At which strain along [100] under uniaxial stress does SiGeSn2O8 (C2) reach a uniaxial stress of −0.033 GPa, within 0.007 GPa? Runs with r2SCAN in VASP answer this. Runs are possible only at -1, -0.5, +0.5 and +1 %.

First run at +1 % gives 0.061 GPa.

Current result: too high. Because more stretching needs more tensile stress, +0.5 % is the setting to try next. The run gives 0.032 GPa.

Straight-line estimate: −0.62 %. Next run at −0.5 %, the nearest available, returns −0.034 GPa.

Close enough to the target of −0.033 GPa. Search finished.